## Crystals of two elements: search for a given electronic permittivity

The question was which of 11 crystals of two elements has an electronic permittivity of 8.4, within 0.2. We calculated the electronic permittivity for one candidate at a time with PBE in VASP 6.6.1.

The band gap of each candidate was already known from earlier calculations and is listed below.

| candidate | band gap (eV) |
|---|---|
| BN (zinc blende) | 4.450 |
| HfO2 (rutile) | 3.900 |
| SrS (rock salt) | 2.500 |
| SrH2 (Pnma) | 3.129 |
| Ta2O5 (C2/m) | 3.178 |
| GaN (rock salt) | 0.375 |
| SiC (wurtzite) | 2.303 |
| GeO2 (P6_322) | 3.097 |
| SrCl2 (rutile) | 5.256 |
| Cs2S (antifluorite) | 1.947 |
| CsBr (rock salt) | 4.259 |

Earlier results for crystals of two elements showed that those with a larger band gap mostly have a lower electronic permittivity. This guided the choice of candidates.

We started with SiC, which gave 7.1. The value was below the target. We moved to a smaller band gap and took Cs2S (1.947 eV), which gave 3.5. This went the wrong way for Cs2S, contrary to the rule of thumb. Clearly the band gap did not account for everything, and the search continued. Since the result was too low, we chose GaN, with a smaller band gap (0.375 eV). Its result was 8.5. This was the crystal we were looking for, so the search ended after three runs.